We want the strain along [010] under uniaxial stress that brings the transverse strain of NaTa3O8 (Pmmn) to 0.76 %, to within 0.07 %. Calculations with PBEsol in VASP are used to find it. The workflow can run calculations only at -2.4, -1.2, +1.2 and +2.4 %.

The search begins with a run at +1.2 %, which gives -0.36 %. So far the result is too low, and a crystal that is stretched in one direction usually shrinks across it. The search therefore moves to -1.2 %, on the side that corrects this, and obtains 0.39 %. A linear estimate based on the last two runs points to about -2.4 %. At -2.4 %, the closest setting available, we obtain 0.76 %. With that, the target is reached within the tolerance and the workflow stops.